### Dependence of the change in volume per atom of ZnCdF4 (Cmmm) on pressure

At what pressure does the change in volume per atom of ZnCdF4 (Cmmm) reach -9.1 % within 0.3 %? Runs with PBEsol in GPAW settle this. Calculations are available only at 3, 6, 9 and 12 GPa, so the answer must be chosen from these settings.

The first run, at 3 GPa, gives -2.8 %.

The opening run, at the outermost setting, returned a value that is too high. The remaining candidates all lie on one side of it, so 6 GPa follows, with a result of -5.2 %.

The last two points, joined by a straight line, meet the target at roughly 10.9 GPa. The closest available setting is 12 GPa, with a result of -9.1 %.

With this result inside the tolerance, the search stops.

All runs discussed so far are collected in the following table in chronological order.

| pressure (GPa) | change in volume (%) |
|---|---|
| 3 | -2.8 |
| 6 | -5.2 |
| 12 | -9.1 |